**Selecting a crystal by lattice thermal conductivity at 300 K from crystals of space group I-42d**

This section looks among 10 crystals of space group I-42d for one whose lattice thermal conductivity at 300 K lies within 2.00 W/(m K) of 38.61 W/(m K). Each candidate was calculated in turn with r2SCAN in VASP 6.6.1.

The search draws on the known mean atomic mass of each candidate, given in this table.

| candidate | mean atomic mass (u) |
|---|---|
| MgHgS2 | 72.3 |
| Be2SeS | 32.3 |
| MgCdO2 | 42.2 |
| LiBO2 | 12.4 |
| MgCdTe2 | 98.0 |
| MgHgTe2 | 120.0 |
| GaAlN2 | 31.2 |
| GaAlP2 | 39.7 |
| Mg2SeS | 39.9 |
| GaAlAs2 | 61.6 |

Among crystals of space group I-42d, a higher mean atomic mass has mostly gone with a lower lattice thermal conductivity at 300 K in earlier results. This guided the choice of candidates. A first calculation for MgHgS2 gave 1.28 W/(m K). As the result was below the target, the next candidate needed a lower mean atomic mass. GaAlN2, with 31.2 u, gave 97.23 W/(m K). A straight line through the last two results put the target at a mean atomic mass of about 56.3 u. Of the remaining candidates, GaAlAs2 came nearest (61.6 u) and gave 39.60 W/(m K). Its value matches the target of 38.61 W/(m K) within the tolerance, so this is the crystal I was looking for.